The task: find among 13 crystals that contain selenium one whose band gap is 0.454 eV, within 0.100 eV. I worked through the candidates one at a time with PBE in VASP 6.6.1.

The table below lists the formation energy for every candidate, taken from earlier calculations.

| candidate | structure | formation energy (eV/atom) |
|---|---|---|
| Al2Se3 | Cc | −0.845 |
| Zn5Cd3Se3S5 | Cm | −0.687 |
| ZnAl2Se4 | spinel | −0.802 |
| Pb6Te3Se2S | C2 | −0.464 |
| Hg4Te2SeS | Pm | −0.137 |
| Mg3Se2S | P3m1 | −1.300 |
| InTlCu2Se4 | I-4 | −0.338 |
| NaLaHf2Se6 | Amm2 | −1.296 |
| HgPbSe2 | P3m1 | −0.276 |
| AlAuSeS | R3m | −0.341 |
| VBiSe2O2 | Cmmm | −0.921 |
| Pb5Se4S | Immm | −0.562 |
| ZnBe3Se4 | P-43m | −0.745 |

For crystals that contain selenium, earlier results show a clear tendency: a higher formation energy mostly comes with a smaller band gap. I let this guide the choice.

The first candidate is Mg3Se2S, and its band gap comes out as 2.590 eV. Since the value is too high, I chose Pb5Se4S, with a formation energy of −0.562 eV/atom, which is higher. The result is 0.444 eV. With this, the search is over: this crystal is the one I was after.